We searched 11 crystals of space group Fm-3m that contain carbon for a density of 2.1 g/cm³ (within 0.2 g/cm³). The density of each candidate was computed in turn with PBE in VASP 6.6.1. We start from the mean atomic mass, known in advance for all candidates:

| candidate | mean atomic mass (u) |
|---|---|
| Mg3C | 21.23 |
| Nb3C | 72.68 |
| Be3C | 9.76 |
| MgTl2PtC6N6 | 49.02 |
| ZrC3 | 31.81 |
| Sn3C | 92.04 |
| B6C | 10.98 |
| YTl2OsC6N6 | 52.75 |
| B7C | 10.96 |
| Si6C | 25.79 |
| Sr2AlPtC6N6 | 34.59 |

In earlier results for crystals of space group Fm-3m that contain carbon, candidates with a higher mean atomic mass mostly also had a higher density, so we let the mean atomic mass steer the search.

We begin with Si6C, whose density comes out at 3.0 g/cm³. The result exceeds the target, which points to a lower mean atomic mass. We therefore take B6C (10.98 u) and obtain 2.9 g/cm³. The value lies above the target, so we move to Be3C, whose lower mean atomic mass of 9.76 u should help. It gives 2.1 g/cm³. This is within the tolerance of the target value, so this crystal is the one we were looking for, found after three runs.